At which thickness of a film with (101) faces does the mean nearest-neighbour distance of AgAu (P4/mmm) come to 2.9064 Å, within 0.0003 Å? We answer this with PBE calculations in Quantum ESPRESSO. The available settings are 7.2, 9.6, 12 and 14.4 Å. No others can be used.

First run: at 12 Å, the value is 2.9071 Å. The value lies above the target. The direction is not yet known. So we try 9.6 Å, which gives 2.9153 Å. The step made things worse. We go the other way, to 14.4 Å. This gives 2.9063 Å. The run at 14.4 Å gives 2.9063 Å, which meets the target. In total, three runs were made.